It was to be determined at which biaxial strain in the (0001) plane the strain normal to the plane of Ti2SeS3 (P3m1) comes to 0.9 % within 0.1 %. Calculations were performed with VASP at the rev-vdW-DF2 level. Calculations can be performed only at the following settings: -1.5, -0.75, +0.75 and +1.5 %.

The search was started at +0.75 %. The result was −0.4 %. A value that is too low has been obtained up to this point. Since a crystal that is stretched in a plane usually gets thinner across it, the setting −0.75 % is selected next, and the result is 0.5 %. A linear estimate from the two most recent runs gives about −1.42 %. Since −1.5 % is the nearest available setting, it was used. The result was 0.9 %. This lies within the tolerance, and the search is ended.